Density of HgO (rock salt) as a function of pressure

The aim is to find the pressure at which HgO (rock salt) has a density of 13.08 g/cm³ to within 0.06 g/cm³. Each run is a PBEsol calculation in SIESTA 5.4.2. Calculations are available only at 0, 4, 8, 12 and 16 GPa.

Starting from 0 GPa gives 12.73 g/cm³. The value so far is too low. Since pressure raises the density, the next run uses 8 GPa, which gives 13.41 g/cm³. A straight line through the last two runs reaches the target at about 4.1 GPa. The nearest available setting is 4 GPa, which gives 13.08 g/cm³. The tolerance is met, and the search concludes.